## Finding the biaxial strain in the (0001) plane at which Sr3CdIrO6 (R-3c) reaches a target mean nearest-neighbour distance

Which biaxial strain in the (0001) plane gives Sr3CdIrO6 (R-3c) a mean nearest-neighbour distance of 2.164 Å, to within 0.001 Å? This is determined by calculations with LDA in the unnamed code. No settings other than -1.6, -0.8, 0, +0.8 and +1.6 % can be run.

Starting at 0 % gives 2.160 Å. The search moves to +0.8 %, because the value is too low and stretching a crystal usually moves its atoms apart. At +0.8 % the result is 2.164 Å. This is within the tolerance, and the search ends after two runs.